Target: mean nearest-neighbour distance of 2.7846 Å for Cd3HgTe4 (P3m1), within 0.0008 Å. Setting to vary: biaxial strain in the (0001) plane. Calculations with PET-OMAD-S+D3(BJ) in UPET 0.3.1. Settings are limited to -0.5, 0, +0.5 and +1 %. Other values cannot be run.

First run at 0 %: 2.7785 Å. +1 % is next, because stretching a crystal usually moves its atoms apart and the value so far is too low. It gives 2.7873 Å. From a straight line through the last two results: about +0.69 %. Nearest setting, +0.5 %, gives 2.7831 Å. There is no setting that works. +0.5 % gives a result on one side of 2.7846 Å, +1 % on the other. Both are outside the tolerance. We keep +0.5 %, with 2.7831 Å, as the closest. Between the two, a straight line reaches the target at about +0.68 %.